At which strain along [100] under uniaxial stress does the volume per atom of Sr2TiNbO6 (P4/mmm) reach 12.624 Å³, within 0.006 Å³? This is answered here by calculations with PET-MAD-S 1.6 in UPET. For reference, the available settings are 0, +0.5, +1 and +1.5 %, and no others.

At +1 %, the first calculation yields 12.663 Å³. It is known that stretching a crystal usually gives it more volume. With the current value too high, the next setting to try is 0 %, which yields 12.589 Å³. A linear estimate from the last two runs puts the target near +0.47 %. The closest setting that can be used is +0.5 %, and it gives 12.626 Å³. That is close enough to the target of 12.624 Å³, and the search stops here.